The volume per atom of FeSi2 (P4/mmm) and the share of Si replaced by Ge needed to reach a given value

The question for FeSi2 (P4/mmm) is this: at which share of Si replaced by Ge does its volume per atom come to 12.59 Å³, within 0.10 Å³? Calculations with PBEsol in the unnamed code will tell us. In answering this, we are restricted to the settings at which a run can be made, namely 0, 25, 50, 75 and 100 %.

At 100 %, the first calculation gives a value of 14.10 Å³. The first run was made at one end of the range of settings, and its value came out too high. Only settings on one side of it are left to try, so we turn next to 75 %, which gives 13.60 Å³. The straight line through the two most recent runs crosses the target at about 25 %. Taking the closest available setting, 25 %, we find 12.61 Å³. The result therefore lies close enough to the target of 12.59 Å³, and we stop after three runs.